Which biaxial strain in the (0001) plane gives ZrTiPb2O6 (R3m) a band gap of 2.58 eV, to within 0.01 eV? We find out by calculating with PBEsol in GPAW 26.7.0. The geometry comes from another method: we relax each crystal structure with r2SCAN before computing anything else. The settings we can actually compute are -1, -0.5, 0, +0.5 and +1 %, and that is the full list.

At 0 %, our first calculation gives 2.60 eV. That lands above the target. To see which way to go, we run a second time at +0.5 % and get 2.62 eV.

Fitting a straight line to the last two results, we land at roughly −0.50 %. The closest setting is −0.5 %, and there we get 2.58 eV. Close enough: the result sits within the tolerance, so the search ends here.

Below, the runs appear in the order we made them, each one as described above.

```
strain (%)  band gap (eV)
0                    2.60
0.5                  2.62
−0.5                 2.58
```